# Biaxial strain in the (0001) plane required for a given density of Te (P3_121)

Calculations with PBE in VASP 6.6.1 are used to find the biaxial strain in the (0001) plane that brings the density of Te (P3_121) to 6.110 g/cm³ within 0.008 g/cm³. Only the following settings can be evaluated: -1, -0.5, 0, +0.5 and +1 %.

An initial run is made at 0 % and gives 6.045 g/cm³. At this stage the result is too low. It is known that stretching a crystal usually lowers its density. The search therefore moves to −1 %, where the value is 6.130 g/cm³. The target lies between the results at −1 % and 0 %, so the next run is made at −0.5 %, between the two. It gives 6.088 g/cm³. The neighbouring settings −1 % and −0.5 % give results on either side of 6.110 g/cm³, and both miss the tolerance. The best available setting is therefore −1 %, with 6.130 g/cm³. On a straight line between the two results, the target corresponds to about −0.76 %.